**Matching a target volume per atom in AlClO (Pmmn) by varying the strain along [100] under uniaxial stress**

We want to find the strain along [100] under uniaxial stress at which AlClO (Pmmn) has a volume per atom of 15.09 Å³, allowing a tolerance of 0.02 Å³. The calculations use PBE+D3(BJ) in VASP. The calculations are restricted to the following settings: -2, -1, 0, +1 and +2 %.

At 0 %, the starting point, the result is 14.93 Å³. With the value too low, the choice of the next setting follows from the fact that stretching a crystal usually gives it more volume. Accordingly, +2 % is tried next, and it yields 15.08 Å³. This is within the tolerance of the target, so the search ends here.